This search determines the biaxial strain in its plane that brings the ionisation energy of GeTe (single layer) to 4.52 eV (tolerance 0.04 eV). Each run is an RPBE calculation in PySCF. Lattice parameters and atomic positions were fixed at the values from a PBEsol relaxation. Runs are available only at -3, -1.5, 0, +1.5 and +3 %.

A first calculation at 0 % yields 4.13 eV. The value falls short of the target. With a single point the direction is unknown, so the next run is at -1.5 %, giving 3.89 eV. A straight line through the last two runs reaches the target at about +2.4 %. The nearest available setting, +3 %, gives 4.53 eV. The search is complete after three runs, since this value is within the tolerance.